We calculate the ionisation energy of 14 films that contain tellurium one after another, with PBEsol in the unnamed code, until one lands within 0.060 eV of 5.663 eV.

Each candidate already has a calculated band gap. The values are these:

```
candidate          crystal structure    film  band gap (eV)
Mg2Zn3Te5(010)                   R3m   8.7 Å          2.181
ZnBeTe2(110)                   I-42d  10.3 Å          1.661
ZnInAsTe(11-20)                  R3m   6.4 Å          0.674
ZnHg3Te2Se2(010)                  Cm   8.7 Å          0.758
MgCdTe2(11-20)                  P3m1   6.9 Å          2.188
Zn2CdHg2Te5(010)                Imm2   6.7 Å          1.043
HgZnTe2(110)                   I-42d  11.1 Å          0.972
BeTe(110)                zinc blende  17.8 Å          1.477
Ge3SnTe2Se2(010)                  Cm  10.3 Å          0.497
Pb5Te2Se2S(010)                  R3m   4.4 Å          1.389
ZnHg4Te4Se(11-20)                R3m   4.5 Å          1.389
Pb2Bi2Te5(010)                    Cm   9.5 Å          0.260
LaBiTeO2(100)                   I4mm   8.1 Å          1.374
KAgTe(100)                    P4/nmm  14.2 Å          0.846
```

For films that contain tellurium, earlier results link a larger band gap to a higher ionisation energy in most cases. The search uses this to pick candidates.

1. We start with Pb2Bi2Te5(010). Its ionisation energy comes out as 4.791 eV.
2. Since the value is too low, we choose HgZnTe2(110), whose band gap is larger at 0.972 eV. Its result is 5.004 eV.
3. The result falls short of the target. We move to a larger band gap and pick ZnBeTe2(110) (1.661 eV), which gives 5.233 eV.
4. That is too low, so the next candidate has a larger band gap: Mg2Zn3Te5(010), at 2.181 eV. It gives 5.524 eV.
5. The result stays under the target. The next candidate, MgCdTe2(11-20), has a larger band gap (2.188 eV) and gives 5.634 eV.

That is within the tolerance, so this crystal is the one sought. The search stops here.